The aim is to find the volume per atom giving Zn (bcc) a pressure of 4 GPa, accurate to 1 GPa. Each run is an RPBE calculation in VASP. Only the settings 14.179, 14.823, 15.468, 16.112 and 18.046 Å³ are available for runs.

The first run, at 14.823 Å³, gives 6 GPa. The value so far is too high. Since a smaller volume means a higher pressure, the next run moves to 15.468 Å³, which gives 3 GPa.

That is within the tolerance, and the search is complete. Between the runs, the value would be exactly 4 GPa at about 15.253 Å³, by interpolation.